For TiO2 (Fd-3m), we look for the biaxial strain in the (001) plane that brings the band gap to 3.32 eV, within 0.01 eV. The runs are done with LDA in Quantum ESPRESSO 7.5. Runs can only be done at 0, +0.75, +1.5 and +2.25 %. Nothing in between is available.

At +1.5 %, the first calculation yields 3.28 eV.

This is too low, and a single run does not show which way to go. A second run at +2.25 % gives 3.24 eV.

From a linear estimate through the last two points, the target lies near +0.75 %. The closest available setting, +0.75 %, yields 3.32 eV.

The target of 3.32 eV is met within the tolerance, and the search finishes after three runs.